# Search for a target minimum direct gap among crystals of four elements

The aim is to identify, among 13 crystals of four elements, a crystal whose minimum direct gap is 0.480 eV to within 0.050 eV. Candidates are calculated one after another with SCAN using VASP 6.6.1. Before the present calculations, each structure was relaxed with r2SCAN+rVV10.

For every candidate, the mean atomic mass is available in advance, as shown here.

| candidate | structure | mean atomic mass (u) |
|---|---|---|
| Mn2P2Se3S3 | R3 | 50.49 |
| WMo3Te5S3 | Cm | 100.49 |
| Ge4TeSe2S | Pm | 76.02 |
| GeSnSeS | P2_1/m | 75.59 |
| Mo4Te4Se3S | Cm | 96.93 |
| MgCdSn2O4 | P4mm | 54.77 |
| Ni2P2Se3S3 | R3 | 51.24 |
| MgCdPb2O4 | P4mm | 76.89 |
| Pb8Te3Se4S | Pm | 149.27 |
| ScGeSbSe4 | R3m | 79.32 |
| Ge8Te3Se4S | Pm | 81.99 |
| GeSnTeS | R3m | 87.75 |
| ScGeSbS4 | R3m | 52.51 |

Earlier results for crystals of four elements show that those with a higher mean atomic mass mostly have a smaller minimum direct gap. This guides the choice of the next candidate.

For WMo3Te5S3, the first crystal calculated, the minimum direct gap is 0.847 eV.

To bring the result down, a crystal with a higher mean atomic mass is chosen, namely Pb8Te3Se4S at 149.27 u, and it yields 0.494 eV.

The search is complete: Pb8Te3Se4S reaches 0.494 eV, within the tolerance.